Finding a target density among crystals of space group P2_1/c that contain oxygen

Sought here is a crystal among 14 crystals of space group P2_1/c that contain oxygen with a density of 4.2 g/cm³, within 0.1 g/cm³. Values come from LDA in VASP, one candidate at a time. The table below lists the mean atomic mass of each candidate, which is already known.

| candidate | mean atomic mass (u) |
|---|---|
| BaLa2HfO6 | 68.96 |
| SiSe2O6 | 31.34 |
| ZrO2 | 41.07 |
| ZrHfO4 | 55.62 |
| Sr2ZnWO6 | 52.05 |
| WO3 | 57.96 |
| HfO2 | 70.16 |
| WAs2O7 | 44.57 |
| SnAs2O7 | 38.05 |
| Ca2HfSnO6 | 47.34 |
| TiVO4 | 27.13 |
| SrLa2HfO6 | 63.99 |
| SiTe2O6 | 42.14 |
| CaLa2HfO6 | 59.24 |

Guiding the choice is a trend from earlier results for crystals of space group P2_1/c that contain oxygen: those with a higher mean atomic mass mostly have a higher density. Starting with SnAs2O7 gives 4.9 g/cm³. Since the result exceeds the target, SiSe2O6 follows, with a lower mean atomic mass of 31.34 u, and yields 4.2 g/cm³. The search ends here, after two runs: this crystal meets the target, 4.2 g/cm³.